This section searches 12 crystals of space group Pmma for a crystal with a formation energy of 0.125 eV/atom, to within 0.030 eV/atom. Each candidate in turn is calculated in GPAW with PBE.

As a starting point, the volume per atom of each candidate is taken from earlier calculations and shown in the table.

```
candidate  volume per atom (Å³)
Si3Sn                     23.76
SiSn                      27.62
TiFeH2                     7.83
HfPtSi2                   16.46
AgMo                      16.48
CuAuSn2                   21.69
ZrTiGe2                   17.82
NbVN2                      9.74
IrMo                      14.93
PtMo                      15.36
Pt2SiGe                   15.64
SiGe                      22.09
```

Previous results for crystals of space group Pmma indicate that a larger volume per atom mostly comes with a higher formation energy. Candidates are chosen with this in mind. Calculated first, SiSn has a formation energy of 0.157 eV/atom. Being too high, the value points to a smaller volume per atom. Accordingly, Si3Sn (23.76 Å³) is calculated next, giving 0.119 eV/atom. The crystal sought is therefore this one, found within the tolerance of the target after two runs.